Screening crystals of space group I4/mmm by density

The task is to find, among 10 crystals of space group I4/mmm, one whose density is 1.920 g/cm³ within 0.300 g/cm³. The density comes from BLYP calculations in VASP, run for one candidate at a time. The table below gives the known mean atomic mass of each candidate.

| candidate | mean atomic mass (u) |
|---|---|
| Rb | 85 |
| WSi2 | 80 |
| TlF | 112 |
| Cu3O2 | 45 |
| Ta3Cu | 152 |
| CuO | 40 |
| Mg | 24 |
| Rb3Ba | 98 |
| H | 1 |
| I | 127 |

Among crystals of space group I4/mmm, a higher mean atomic mass has mostly gone with a higher density in earlier results, so the next candidate is chosen accordingly.

I started with WSi2 and got a density of 9.245 g/cm³. That is too high, so the next pick has a lower mean atomic mass: H, with 1 u. It gives 0.106 g/cm³. From the last two results, the linear estimate is a mean atomic mass of about 17 u. Among those left, Mg is nearest with 24 u. It gives 1.704 g/cm³. That result is within the tolerance of the target, so this is the crystal the search was after.